## Films with (11-20) faces: search for a given electron affinity

The question was which of 13 films with (11-20) faces has an electron affinity of 3.618 eV, within 0.070 eV. We calculated the electron affinity for one candidate at a time with WC in SIESTA. All calculations started from structures that had been relaxed with PBEsol. Each candidate's band gap had been calculated earlier. These values are given below.

```
candidate,crystal structure,film,band gap (eV)
GaAlAs2(11-20),P3m1,10.0 Å,1.32
CdGeN2(11-20),P3m1,6.6 Å,0.26
CaCd2As2(11-20),P-3m1,6.6 Å,0.31
MgCd4Te2Se3(11-20),R3m,4.4 Å,2.37
LiTaO3(11-20),R3c,10.3 Å,3.36
In2TeC(11-20),R3m,3.9 Å,1.14
ZrHgS3(11-20),R-3c,9.9 Å,1.06
AlAs(11-20),wurtzite,4.0 Å,2.02
ScAlN2(11-20),P3m1,10.0 Å,2.39
AlInO3(11-20),R3m,9.7 Å,1.34
Al4GaAs2P3(11-20),R3m,5.9 Å,0.27
Al4C3(11-20),R-3m,8.3 Å,0.93
Tl3AsSe3(11-20),R3m,9.8 Å,1.08
```

We used a trend from earlier results for films with (11-20) faces: those with a larger band gap mostly have a smaller electron affinity. The search began with CdGeN2(11-20). Its electron affinity was 4.881 eV. The value was above the target. We moved to a larger band gap and took AlInO3(11-20) (1.34 eV), which gave 4.384 eV. The last two results, on a straight line, pointed to a band gap of about 3.00 eV. Among those left, LiTaO3(11-20) (3.36 eV) was nearest. Its result was 3.359 eV. Too low. The next candidate, ScAlN2(11-20), had a smaller band gap of 2.39 eV and came out at 1.704 eV. For ScAlN2(11-20), the value moved away from the target, which showed that the band gap was not the only factor. We carried on with the search. Since the result was too low, we chose AlAs(11-20), with a smaller band gap (2.02 eV). Its result was 3.617 eV. The result was within the tolerance, and the search ended with this crystal.